Au8Sn (I4/mmm): adjusting share of Au replaced by Ag to reach a required mean nearest-neighbour distance

We seek the share of Au replaced by Ag for which the calculated mean nearest-neighbour distance of Au8Sn (I4/mmm) equals 2.8789 Å within 0.0010 Å. All runs use PBEsol in Quantum ESPRESSO. The admissible settings are 0, 25, 50, 87.5 and 100 %, and no values between them are computed.

We begin at 100 %, which yields 2.8616 Å. An extreme setting was used first, and the value it produced is below the target. Because no setting lies further out, the search proceeds inward to 50 %, which gives 2.8697 Å. The change was in the right direction but too small. Going on to 25 % gives 2.8789 Å. This meets the target of 2.8789 Å within the tolerance. The search is complete.

The table below lists all runs described above, in the order in which they were made.

```
share replaced (%)  mean nearest-neighbour distance (Å)
100                                              2.8616
50                                               2.8697
25                                               2.8789
```